# Finding a target density of states near the Fermi level among crystals that contain cobalt

Sought here is a crystal among 11 crystals that contain cobalt with a density of states near the Fermi level of 1.4 states/eV per atom, within 0.1 states/eV per atom. Values come from LDA in GPAW, one candidate at a time. Relaxation of the structures had been done with PBE ahead of these runs. Already known for every candidate is its mean atomic mass, given here.

```
candidate   structure  mean atomic mass (u)
CoAuSi2        Pmn2_1                 78.02
TiGa5Co        P4/mmm                 65.06
CoSi2        fluorite                 38.37
NbCo6Mo         P-6m2                 67.81
CoNiRuSi6        P3m1                 43.02
Co3PtSi3Ge         R3                 66.10
Co3Rh2Ru         P3m1                 80.61
TiCoCuPt         P4mm                 91.36
CoRh             P3m1                 80.92
Co2NiIr          P3m1                 92.19
NbAlCo2        P4/mmm                 59.44
```

For crystals that contain cobalt, a higher mean atomic mass has mostly gone with a higher density of states near the Fermi level in earlier results. The choice is guided by that.

With CoAuSi2 as the starting point, the result is 0.3 states/eV per atom. Too low. Turning to a higher mean atomic mass, the next candidate is Co2NiIr (92.19 u), which gives 1.4 states/eV per atom. This crystal is the one sought, matching 1.4 states/eV per atom. The search ends after two runs.